To find the biaxial strain in the (010) plane that brings the density of Hf2Ti2VSi3 (Pm) to 7.325 g/cm³ (within 0.010 g/cm³), I ran a series of PBE calculations in the unnamed plane-wave code. Keep in mind that I can only compute at -1.5, -0.75, 0, +0.75 and +1.5 %.

I started at 0 % and got 7.375 g/cm³.

The current value is too high. I went to +0.75 % because stretching a crystal usually lowers its density, and that run returned 7.324 g/cm³.

That is within the tolerance, so I stopped there.

Between the runs, an interpolation puts exactly 7.325 g/cm³ at about +0.735 %.